### A crystal with a target elastic constant C12 among crystals that contain cadmium

The question is which of 10 crystals that contain cadmium has an elastic constant C12 within 1.00 GPa of 36.54 GPa. Calculations with SevenNet-l3i5+D3(BJ) in SevenNet are made for one candidate after another.

The mean nearest-neighbour distance of each candidate is known from earlier calculations. The following table lists these values.

```
candidate           mean nearest-neighbour distance (Å)
LiCd5O3F5 (R3m)                                   2.155
CdS (wurtzite)                                    2.540
Be3Cd3Se5S (P3m1)                                 2.326
Zn4CdS5 (R3m)                                     2.346
AlInCdO4 (R3m)                                    2.006
MgCd3Te2Se2 (P3m1)                                2.698
Cd3Hg4Se3S4 (R3m)                                 2.582
CdPb2I6 (P3m1)                                    3.162
CdSe (wurtzite)                                   2.652
CdTe (wurtzite)                                   2.827
```

Earlier results for crystals that contain cadmium show that those with a larger mean nearest-neighbour distance mostly have a lower elastic constant C12. This guides the choice of candidates.

The first candidate is LiCd5O3F5. Its elastic constant C12 comes out as 62.62 GPa. The result is above the target. The next candidate, Cd3Hg4Se3S4, has a larger mean nearest-neighbour distance of 2.582 Å and gives 45.04 GPa. A straight line through the last two results puts the target at a mean nearest-neighbour distance of about 2.788 Å. Of the crystals left, CdTe comes nearest (2.827 Å) and gives 36.42 GPa. This crystal is therefore the one that was sought.